Which biaxial strain in the (100) plane gives NbMo (Cmmm) the wanted density

The question here is which biaxial strain in the (100) plane brings the density of NbMo (Cmmm) to 9.648 g/cm³, within 0.030 g/cm³. I ran PBEsol in VASP 6.6.1 to find it. The available runs cover -1.5, 0, +1.5 and +3 % and nothing in between.

At -1.5 % the result is 9.812 g/cm³. At this point the value was too high, and it is known that stretching a crystal usually lowers its density. Following that, I tried +1.5 %, which gave 9.455 g/cm³. By a linear estimate from the last two runs, the target lies near -0.1 %. I run the closest available setting, 0 %, and get 9.632 g/cm³. This lies close enough to the target of 9.648 g/cm³, and I stopped after three runs.